Among 13 crystals of space group P-4m2, one with a maximum zone-centre phonon frequency without LO shift of 273 cm⁻¹ is sought. The tolerance is 20 cm⁻¹. Calculations run one by one with Quantum ESPRESSO and PBEsol.

The table below lists one value per candidate. That value is the bulk modulus, taken from earlier calculations.

```
candidate    bulk modulus (GPa)
ZnCd2HgSe4                54.87
InAlSb2                   48.75
Ge2SnPb                   46.32
TiAlN2                   200.32
Si3Ge                     87.38
Zn3HgSe4                  60.69
InBN2                    219.97
ScAlGa2N4                177.61
GeSnPb2                   38.07
Zn2TeS                    62.46
Mg2SeS                    52.53
AlGa3Sb2As2               57.52
Zr2SiGeS2                136.52
```

Among crystals of space group P-4m2, a higher bulk modulus mostly goes with a higher maximum zone-centre phonon frequency without LO shift. This rule comes from earlier results. It is used to pick the next candidate.

Candidate one is Si3Ge. The calculated value is 488 cm⁻¹.

The value is too high. The search moves to a lower bulk modulus. For Ge2SnPb, with 46.32 GPa, the result is 212 cm⁻¹.

The linear estimate from the last two results is a bulk modulus of roughly 55.39 GPa. ZnCd2HgSe4, with 54.87 GPa, is the closest of those left, and its result is 203 cm⁻¹.

The step to ZnCd2HgSe4 went the wrong way. The rule of thumb does not always hold. The bulk modulus is one factor among others. A result that is too low calls for a higher bulk modulus. The candidate Zn2TeS has 62.46 GPa. It yields 265 cm⁻¹.

This is the crystal sought. The search stops after four runs.